Density of ZrHf2Te2Se4 (C2/m) as a function of biaxial strain in the (100) plane

Target: a density of 7.266 g/cm³ for ZrHf2Te2Se4 (C2/m), within 0.020 g/cm³. Setting: biaxial strain in the (100) plane. Method: PBE+D3(BJ) in GPAW. The available settings are limited to 0, +1.5, +3 and +4.5 %.

The first run, at +4.5 %, gives 6.755 g/cm³.

So far the result is too low, and stretching a crystal usually lowers its density. That points to +1.5 %, and the run there gives 7.090 g/cm³.

Drawing a straight line through the last two results puts the target near −0.1 %. We run the nearest available setting, 0 %, and get 7.253 g/cm³.

That falls within tolerance, which finishes the search in three runs.

The table below lists every run described above, in the order in which it was made.

```json
[
  {"strain (%)": 4.5, "density (g/cm³)": 6.755},
  {"strain (%)": 1.5, "density (g/cm³)": 7.090},
  {"strain (%)": 0, "density (g/cm³)": 7.253}
]
```